One at a time, candidates from 10 crystals that contain tantalum are calculated with PET-OMAD-S in UPET 0.3.1, until one shows a maximum zone-centre phonon frequency without LO shift of 291.7 cm⁻¹ within 20.0 cm⁻¹. The table below lists the mean nearest-neighbour distance of every candidate, taken from earlier calculations.

```
candidate              mean nearest-neighbour distance (Å)
Ti2TaW3 (P3m1)                                        2.71
Ti4Ta3VC8 (C2/m)                                      2.15
TiTa4Ru5 (P4/mmm)                                     2.69
Ti2Ta3Si2C3 (R3m)                                     2.25
Ta3VSe10 (Amm2)                                       2.36
TaNi2 (I4/mmm)                                        2.57
Ta2AsP (Imm2)                                         2.53
TaFeSb (half-Heusler)                                 2.55
TaSi3Ge3C (P3m1)                                      2.22
TaMo3N4 (P-3m1)                                       2.16
```

Among crystals that contain tantalum, a larger mean nearest-neighbour distance has mostly gone with a lower maximum zone-centre phonon frequency without LO shift in earlier results, and the search uses this as a guide. First, Ta3VSe10 is calculated. Its maximum zone-centre phonon frequency without LO shift is 356.1 cm⁻¹. The result is above the target. The next candidate, Ta2AsP, has a larger mean nearest-neighbour distance of 2.53 Å and gives 382.4 cm⁻¹. This step, to Ta2AsP, went against the rule of thumb and away from the target. The mean nearest-neighbour distance is therefore not everything, and the search continues. To bring the value down, a crystal with a larger mean nearest-neighbour distance is chosen: TiTa4Ru5, at 2.69 Å. It gives 285.1 cm⁻¹. This crystal is the one that was looked for, so the search ends after three runs.